**Volume per atom and the pressure of CeO2 (fluorite)**

The question addressed here is at which volume per atom the pressure of CeO2 (fluorite) comes to 9.0 GPa, allowing a deviation of 0.7 GPa. Calculations with PBEsol+D3(BJ), run in the unnamed plane-wave code, are used to answer it. Because runs are possible only at 12.378, 12.636, 12.809, 12.894, 13.152 and 13.193 Å³, any setting outside this list lies beyond what the data set can address.

A first calculation at 12.636 Å³ returns 4.2 GPa. The value so far was too low, and since a smaller volume means a higher pressure, the search moved to 12.378 Å³, which gave 9.0 GPa. With this the search was complete, since the result is within the tolerance.